Adjusting pressure to reach a target lattice parameter a in Cs2Ge2I3Br3 (Pmmm)

The task is to find the pressure that brings the lattice parameter a of Cs2Ge2I3Br3 (Pmmm) to 5.60 Å within 0.01 Å. To this end, calculations were performed with MACE-MPA-0 in MACE. The available settings are limited to 0, 0.5, 1 and 1.5 GPa, and calculations at intermediate values are not possible.

The initial run was made at 0 GPa and produced 5.65 Å. Because pressure usually shortens the lattice parameters, a value that is too high indicates which side of the range to pursue. The run at 1 GPa was chosen on that basis and yields 5.57 Å.

On a straight-line estimate through the last two results, the target lies at about 0.63 GPa. The next run was therefore made at 0.5 GPa, the nearest possible setting, and gave 5.60 Å. This lies within the tolerance of the target, and the search is concluded after three runs.